# Finding the biaxial strain in the (001) plane that gives GeSnO4 (P2_1/c) a chosen volume per atom

The question is which biaxial strain in the (001) plane brings the volume per atom of GeSnO4 (P2_1/c) to 9.70 Å³, within 0.02 Å³. Runs with PET-MAD-S 1.6 in UPET are used to find it. The available runs cover the settings -1.6, -0.8, 0, +0.8 and +1.6 %. No other setting can be run.

The initial setting is +0.8 %. It gives 9.89 Å³. It is known that stretching a crystal usually gives it more volume. With the current value too high, this fixes the side on which the next setting lies. The run at 0 % gave 9.79 Å³. A linear estimate puts the target at roughly -0.72 %. The nearest setting, -0.8 %, gives 9.69 Å³. With this result, the target of 9.70 Å³ is met within the tolerance. The search is complete.